**A screen of crystals that contain silicon for a chosen transverse speed of sound**

The aim is to find, among 12 crystals that contain silicon, a crystal with a transverse speed of sound of 3.060 km/s, accepted within 0.050 km/s. Each candidate is calculated separately with LDA, using CP2K.

The following table gives the mean atomic mass of every candidate, which is known in advance.

| candidate | structure | mean atomic mass (u) |
|---|---|---|
| Si5Ge3Sn2 | R3m | 59.6 |
| SiGe4Sn5 | Cm | 91.2 |
| SiGe4Sn3 | P-43m | 84.3 |
| CaScSiH | P-6m2 | 28.5 |
| SiGe | wurtzite | 50.4 |
| Si3Sn | P3m1 | 50.7 |
| Si3Sn | C2/m | 50.7 |
| Si3Ge5 | P-43m | 55.9 |
| SiSn | wurtzite | 73.4 |
| Si3Sn | Cmcm | 50.7 |
| Si5Ge3 | Amm2 | 44.8 |
| ZnSiN2 | R-3m | 30.4 |

The choice of candidates is guided by earlier results for crystals that contain silicon: there, a higher mean atomic mass mostly comes with a lower transverse speed of sound.

Starting with ZnSiN2, the calculated transverse speed of sound is 4.652 km/s.

Because the value is too high, the search turns to SiGe4Sn3, which has a higher mean atomic mass (84.3 u). The calculation gives 2.740 km/s.

By a straight line through the two latest results, the target lies near a mean atomic mass of 75.3 u. So next is SiSn, at 73.4 u: 3.036 km/s.

This value matches 3.060 km/s within the tolerance, so this crystal is the one that was looked for.